The goal is a crystal with a surface energy of 0.595 J/m². A deviation of up to 0.020 J/m² is accepted. There are 11 films that contain gallium to choose from. We calculate them one by one with PBE in VASP 6.6.1.

Earlier calculations provide the mean nearest-neighbour distance for each candidate, as listed in the table.

```
candidate           crystal structure    film  mean nearest-neighbour distance (Å)
GaBSb2(11-20)                     R3m   8.1 Å                                2.374
GaInAsP(11-20)                   P3m1   6.2 Å                                2.438
GaP(110)                  zinc blende   7.8 Å                                2.357
Al2GaAs3(010)                    Imm2   6.1 Å                                2.472
Ga3Sb2P(100)                    I-4m2   4.2 Å                                2.491
Al3Ga2InSb6(10-10)               P31m   6.7 Å                                2.688
Ga4As3P(11-20)                    R3m  10.1 Å                                2.431
AlGa5N6(10-10)                   P31m   4.8 Å                                1.876
Ga2SbAs(11-20)                   P3m1   4.2 Å                                2.487
Al4GaAsP4(010)                     Cm   5.9 Å                                2.367
AlGaSbAs(11-20)                   R3m   6.4 Å                                2.532
```

Earlier results for films that contain gallium show that those with a larger mean nearest-neighbour distance mostly have a lower surface energy. This guides the choice of candidate. For Al4GaAsP4(010), the first candidate, the surface energy is 0.875 J/m². Since the result is too high, Ga3Sb2P(100) comes next. Its mean nearest-neighbour distance of 2.491 Å is larger. The calculation gives 0.383 J/m². A straight line through the last two results puts the target at a mean nearest-neighbour distance of about 2.438 Å. Of the crystals left, GaInAsP(11-20) comes nearest, with 2.438 Å. It gives 0.518 J/m². A linear estimate from the last two results points to a mean nearest-neighbour distance near 2.408 Å. The closest remaining candidate is Ga4As3P(11-20) (2.431 Å). Its result is 0.589 J/m². This crystal meets the target of 0.595 J/m². No more candidates need testing.